## A search among crystals of space group R3m that contain tin for a prescribed elastic constant C12

Among 11 crystals of space group R3m that contain tin, we seek one with an elastic constant C12 of 82 GPa to within 3 GPa, calculating the elastic constant C12 with MACE-MPA-0 in MACE for one candidate at a time.

For each candidate, the volume per atom is already available from earlier calculations and is reported below.

| candidate | volume per atom (Å³) |
|---|---|
| Cu2Ag3PdSn2 | 17.320 |
| YNbNi2Sn2 | 19.778 |
| SiGe3Sn6 | 30.078 |
| ZnAu2Sn2Pb | 25.172 |
| SnPbSeS | 27.608 |
| Li2CdSi2Sn | 20.408 |
| Cd4SnTeS4 | 23.055 |
| CdSnAsP | 27.937 |
| Mg2Zn2SnO5 | 13.505 |
| ZrHfGeSnO6 | 15.013 |
| Zn4SnO5 | 13.494 |

Earlier results for crystals of space group R3m that contain tin indicate that those with a larger volume per atom mostly have a lower elastic constant C12, and this trend guides the choice of candidates.

1. The search starts with ZnAu2Sn2Pb, yielding 48 GPa.
2. With the value too low, a smaller volume per atom is sought, and YNbNi2Sn2 (19.778 Å³) is selected. It returns 75 GPa.
3. From a linear estimate through the last two points, the target should lie at a volume per atom of approximately 18.380 Å³. We therefore calculate Cu2Ag3PdSn2 (17.320 Å³), the nearest remaining candidate, obtaining 84 GPa.

This crystal thus satisfies the target, and the search ends after three runs in total.